This search varies the share of Si replaced by Ge for SiO2 (P4_12_12). The target is a mean nearest-neighbour distance of 1.702 Å, give or take 0.007 Å. The calculations use PBEsol in VASP 6.6.1. Calculations can be done for 0, 25, 50, 75 and 100 % and for no other setting.

A run at 50 % comes first. It gives 1.649 Å.

The value is too low. With one point the direction is unclear. At 100 %, the second run gives 1.753 Å.

The last two runs, joined by a straight line, hit the target near 75 %. The closest available setting is 75 %, which gives 1.700 Å.

This falls within the tolerance of the target value, 1.702 Å. The search ends after three runs.